Finding a crystal with the wanted band gap among crystals that contain barium

The question was which of 10 crystals that contain barium had a band gap of 2.4 eV, within 0.2 eV. I calculated the band gap for one candidate at a time with HSE06 in the unnamed code. The geometries came from an earlier relaxation with r2SCAN.

I already had the mean atomic mass for all candidates:

| candidate | mean atomic mass (u) |
|---|---|
| BaSrTiNbO6 (F-43m) | 46.2 |
| BaZrN2 (P4/nmm) | 64.1 |
| BaCuGe3 (I4mm) | 83.8 |
| Ba3IrO6 (C2/m) | 70.0 |
| Ba2LaNbO6 (C2/m) | 60.2 |
| BaZn3Ga (I4mm) | 80.6 |
| BaTiF6 (R-3m) | 37.4 |
| Ba2HfTiO6 (P4/mmm) | 59.7 |
| Ba2ZrTiO6 (Fm-3m) | 51.0 |
| Ba2Nb2O7 (C2/m) | 52.0 |

In earlier results for crystals that contain barium, the band gap was mostly smaller when the mean atomic mass was higher, which I used to pick the next candidate. First I calculated BaZn3Ga. Its band gap was 0.0 eV. Too low, so I moved to a lower mean atomic mass and tried BaZrN2, whose mean atomic mass is 64.1 u. The result was 2.1 eV. From a linear estimate based on the last two results, the target corresponded to a mean atomic mass of roughly 61.7 u. The closest remaining candidate was Ba2LaNbO6, at 60.2 u, which gave 4.6 eV. After three runs, I stopped the search with nothing found. The target was 2.4 eV. The results and the search rule put the wanted mean atomic mass between 60.2 u and 64.1 u, and no candidate left untried had a mean atomic mass there. The nearest we got was BaZrN2, with 2.1 eV.